Dependence of the minimum direct gap of SiC (wurtzite) on biaxial strain in the (10-10) plane

The target is a minimum direct gap of 3.852 eV for SiC (wurtzite), within 0.006 eV. The corresponding biaxial strain in the (10-10) plane is located by a sequence of PBE calculations in FLEUR MaX-R8.1. The calculations were performed on structures relaxed beforehand with PBEsol. Within the present scheme, calculations are possible exclusively at -2.25, -1.5, -0.75 and 0 %.

Starting at 0 %, the calculation returns 3.970 eV. The search began at an extreme of the available settings. The value obtained there was too high, which leaves only settings on one side. Of these, -1.5 % is taken next and gives 3.894 eV. A straight line through the last two runs reaches the target at about -2.33 %. The nearest available setting, -2.25 %, gives 3.853 eV. With this result inside the tolerance, the search ends.